I searched for the pressure that gave Sr2HfSnO6 (C2/m) a maximum zone-centre phonon frequency without LO shift of 853 cm⁻¹ within 4 cm⁻¹, calculating each setting with PBEsol in VASP. The calculations could only be run at 0, 4, 8 and 12 GPa.

My first run was at 0 GPa. It gave 785 cm⁻¹. The result from the first run, made at an end setting, was too low. Because no setting existed past that end, the search could only continue in one direction, and 4 GPa gave 811 cm⁻¹. A straight line through the last two runs reached the target at about 10.5 GPa. The nearest available setting was 12 GPa, which gave 855 cm⁻¹. With that run inside the tolerance, the search was complete after three runs.